### Choosing the share of Mo replaced by Au at which Mo (bcc) attains a required volume per atom

This section looks for the share of Mo replaced by Au at which the volume per atom of Mo (bcc) comes to 15.622 Å³ (to within 0.090 Å³). The calculations use MACE-MPA-0 in MACE 0.3.16. The choice of settings is limited to 0, 25, 50 and 75 %, and no further values can be calculated.

We begin at 50 %, which gives 17.114 Å³.

The result exceeds the target, but it does not tell us which way to go. A second run at 25 % gives 16.443 Å³.

We are closer but not yet there. A run further on, at 0 %, yields 15.646 Å³.

That is close enough to the target to count, and the search ends here.